For Ru5Mo3 (Pmm2), the question is which biaxial strain in the (001) plane gives a strain normal to the plane of -2.2 %, within 0.3 %. Calculations with PET-OMat-S, run in UPET, are used to answer it. Calculations are available only at the following settings: -3, -1.5, +1.5 and +3 %.

At +1.5 %, the starting point, the result is -1.2 %.

The value so far is too high. Since a crystal that is stretched in a plane usually gets thinner across it, the next setting to try is +3 %, which gives -2.3 %.

This is close enough to -2.2 % to stop, after two runs in total.

For reference, interpolating between the runs gives about +2.86 % as the setting for exactly -2.2 %.